The aim was to find the thickness of a film with (110) faces that brings the mean nearest-neighbour distance of TiN (rock salt) to 2.0843 Å, within a tolerance of 0.0010 Å, on the basis of MEAM calculations carried out in LAMMPS. Runs can be carried out only at 5.9, 7.4, 8.9 and 10.4 Å, with no intermediate settings.

A first calculation at 5.9 Å gives a value of 2.0584 Å. With the first run placed at one end of the range of settings and its result too low, all remaining candidates lie on a single side. Among them, 7.4 Å comes next, and it gives 2.0764 Å. This moves toward the target without reaching it, and the next run, further on at 8.9 Å, yields 2.0789 Å. The last step went in the right direction but not far enough, so we continued further to 10.4 Å, which gives 2.0841 Å. With this result inside the tolerance, the search stops, having taken four runs in total.